Finding the biaxial strain in the (001) plane that gives TiAl (P4/mmm) a target density

Which biaxial strain in the (001) plane gives TiAl (P4/mmm) a density of 3.787 g/cm³, to within 0.010 g/cm³? Runs with MEAM in LAMMPS settle the question. For this task, you pick your runs from -1.5, 0, +1.5 and +3 % and from nothing else.

A first calculation at 0 % gives 3.755 g/cm³. So far the result is too low. We know that stretching a crystal usually lowers its density. This tells us which side to search, and the next run uses -1.5 %, which gives 3.811 g/cm³. No setting reaches the target of 3.787 g/cm³. The neighbouring settings -1.5 % and 0 % give results on either side of it, but neither lies within the tolerance. The closer one is -1.5 %, with 3.811 g/cm³. A straight line between the two results crosses the target at about -0.9 %.